The task was to find which of 10 crystals that contain yttrium had a minimum direct gap of 1.553 eV, within 0.100 eV. The minimum direct gap was calculated with r2SCAN+rVV10 in VASP 6.6.1 for one candidate at a time. Structural relaxation had been carried out earlier with PBE+D3(BJ), and the relaxed structures were used as given.

For all candidates, the mean atomic mass was available in advance, as listed in the following table.

| candidate | structure | mean atomic mass (u) |
|---|---|---|
| YSb3Te6 | R3m | 122.0 |
| YBi2SbS6 | Cm | 82.1 |
| Y2Se3 | R-3m | 82.9 |
| Y2Bi2Te3Se3 | Cm | 121.5 |
| YTaIBr7 | P1 | 95.6 |
| Y2SeS2 | P-3m1 | 64.2 |
| YBr3 | C2/m | 82.2 |
| Y2TeSeO | R3m | 80.1 |
| YF3 | Immm | 36.5 |
| YIO | P4/nmm | 77.3 |

For crystals that contain yttrium, earlier results had shown that the mean atomic mass and the minimum direct gap mostly moved in opposite directions, with a higher mean atomic mass giving a smaller minimum direct gap. We relied on this when choosing. We started with Y2Bi2Te3Se3, which gave 1.139 eV. That was too low, so a crystal with a lower mean atomic mass came next: YTaIBr7, whose mean atomic mass was 95.6 u. It gave 1.585 eV. With this result close enough to 1.553 eV, the search among the crystals was complete.